# A search among crystals that contain gallium for a wanted band gap

There are 14 crystals that contain gallium to choose from. The aim is a band gap of 2.88 eV, within 0.10 eV. Candidates are calculated one after the other with WC in Quantum ESPRESSO. Before these calculations, all structures were relaxed with PBE. We already know the mean atomic mass of all candidates. It is listed below.

```
candidate          mean atomic mass (u)
GaIn2Sb2As (Imm2)                   103
AlGa3O6 (R3)                         33
GaN (rock salt)                      42
Ga3BiAs2 (I-4m2)                     95
Ga2InBN4 (Pm)                        40
Sc2GaInN4 (Fmmm)                     41
GaInN2 (Pmc2_1)                      53
Ga2S3 (Cc)                           47
GaN (WC type)                        42
Ga2SbAs (P-4m2)                      84
LuAlGa2O6 (Cm)                       44
YGaO3 (R-3c)                         41
GaInSb2 (Pmc2_1)                    107
YGa3N4 (Pm-3m)                       44
```

The choice is guided by a trend. For crystals that contain gallium, those with a higher mean atomic mass mostly show a smaller band gap. The first candidate is GaInSb2. Its band gap comes out as 0.00 eV. The value is too low. A lower mean atomic mass is called for, so Ga2S3 comes next (47 u). The result is 1.55 eV. The result lies below the target. We therefore turn to a crystal with a lower mean atomic mass: AlGa3O6, at 33 u. Its value is 2.91 eV. This is the crystal we were looking for.